Which of these 9 crystals of space group Fmm2 has a maximum zone-centre phonon frequency without LO shift of 456.4 cm⁻¹, within 9.0 cm⁻¹? We calculate the maximum zone-centre phonon frequency without LO shift one candidate at a time with PBEsol in VASP. The table below collects the bulk modulus of each candidate, taken from earlier calculations.

| candidate | bulk modulus (GPa) |
|---|---|
| In2AuSn2 | 56.27 |
| Si3Pb | 61.02 |
| Si3Sn | 69.26 |
| Na4Mg2SeS3 | 26.63 |
| Ga2Ag2TeSe3 | 55.99 |
| Al2Ga2Sb3As | 56.85 |
| MgCu2SiSe2S2 | 74.87 |
| Si3Ge | 79.76 |
| Sc2Ag2TeSe3 | 52.21 |

Among crystals of space group Fmm2, a higher bulk modulus has mostly gone with a higher maximum zone-centre phonon frequency without LO shift in earlier results, so that is our guide here.

The search opens with Al2Ga2Sb3As. Its maximum zone-centre phonon frequency without LO shift is 338.4 cm⁻¹.

To bring the value up to the target, we chose a crystal with a higher bulk modulus, namely MgCu2SiSe2S2 at 74.87 GPa. The result is 462.3 cm⁻¹.

So this is the crystal we were looking for, and the search ends after two runs.